Among 13 films with (11-20) faces, we search for one with a surface energy of 1.8 J/m² within 0.1 J/m², calculating each candidate separately with PBE in GPAW. Earlier calculations provide the mean nearest-neighbour distance of each candidate, as listed below.

| candidate | crystal structure | film | mean nearest-neighbour distance (Å) |
|---|---|---|---|
| YGa2(11-20) | P6/mmm | 6.4 Å | 2.747 |
| SiGe2C(11-20) | P3m1 | 5.4 Å | 2.083 |
| GeSiC2(11-20) | R3m | 9.5 Å | 1.722 |
| Li2CdSiGe2(11-20) | R3m | 6.5 Å | 2.574 |
| SiC(11-20) | R-3m | 9.3 Å | 1.702 |
| Pb2TeSe(11-20) | R-3m | 4.5 Å | 2.906 |
| AlGa2AsP2(11-20) | P3m1 | 9.8 Å | 2.392 |
| NaBiTe2(11-20) | R-3m | 4.5 Å | 2.939 |
| ZnSnAsP(11-20) | R3m | 6.2 Å | 2.465 |
| KYS2(11-20) | R-3m | 4.1 Å | 2.738 |
| TiNbC(11-20) | P3m1 | 7.7 Å | 2.079 |
| AlInAsP(11-20) | R3m | 12.4 Å | 2.461 |
| ZnGeO3(11-20) | R-3 | 7.6 Å | 1.883 |

Among films with (11-20) faces, a larger mean nearest-neighbour distance has mostly come with a lower surface energy in earlier results. The search used this to decide which candidate to try.

Starting with Pb2TeSe(11-20), the calculated surface energy is 0.2 J/m².

Because this is too low, we move to a smaller mean nearest-neighbour distance and calculate SiGe2C(11-20), whose mean nearest-neighbour distance is 2.083 Å. This gives 0.8 J/m².

The value lies below the target. The next candidate, SiC(11-20), has a smaller mean nearest-neighbour distance of 1.702 Å and gives 2.4 J/m².

A straight line through the last two results suggests a mean nearest-neighbour distance near 1.845 Å. Of those remaining, ZnGeO3(11-20) (1.883 Å) is closest, and it gives 1.0 J/m².

A straight line through the last two results puts the target at a mean nearest-neighbour distance of about 1.780 Å. Of the remaining candidates, GeSiC2(11-20) comes nearest (1.722 Å), and it gives 1.8 J/m².

This is within the tolerance, and the search ended after five runs with this crystal.